Setting pressure for a target volume per atom in AlRuBi2O6 (Fm-3m)

The question is at which pressure the volume per atom of AlRuBi2O6 (Fm-3m) reaches 10.943 Å³, within 0.020 Å³. Calculations with PBEsol in VASP answer it. Only the settings 0, 2, 4, 6 and 8 GPa are available for runs.

At 0 GPa the result is 11.355 Å³.
The result up to now is too high. The relevant fact is that pressure lowers the volume per atom. This points toward 2 GPa. At 2 GPa the value is 11.246 Å³.
The last two runs define a straight line. It meets the target at about 7.6 GPa. At 8 GPa, the nearest setting, the value is 10.950 Å³.
The target is met at 8 GPa. The value there is 10.950 Å³. The search used three runs.